### Finding a target volume per atom among crystals that contain aluminium

Our goal is a volume per atom of 10.074 Å³, within 0.500 Å³, among 9 crystals that contain aluminium. We compute the volume per atom of one candidate after another with r2SCAN in VASP. We already know the mean atomic mass of every candidate, as the table shows.

| candidate | structure | mean atomic mass (u) |
|---|---|---|
| Al3Ni2 | P-3m1 | 40 |
| AlBN2 | P3m1 | 16 |
| Ga3AlN4 | Amm2 | 37 |
| AlInB2N4 | Cm | 27 |
| Al2AsP | R3m | 40 |
| AlRuMo2 | Heusler | 80 |
| Al3InP4 | P-43m | 40 |
| Li2AlGaO4 | Pc | 22 |
| SrZrAl8 | C2/m | 39 |

For crystals that contain aluminium, earlier results link a higher mean atomic mass to a larger volume per atom in most cases. We let this steer the search.

We begin the search with SrZrAl8 and obtain 20.124 Å³. The value is too high. Next comes AlBN2, whose mean atomic mass of 16 u is lower, and it gives 8.217 Å³. A linear estimate from the last two results points to a mean atomic mass of about 20 u. We take Li2AlGaO4, at 22 u the closest remaining candidate, and obtain 10.393 Å³. That value matches the target, 10.074 Å³, and the search ends after three runs.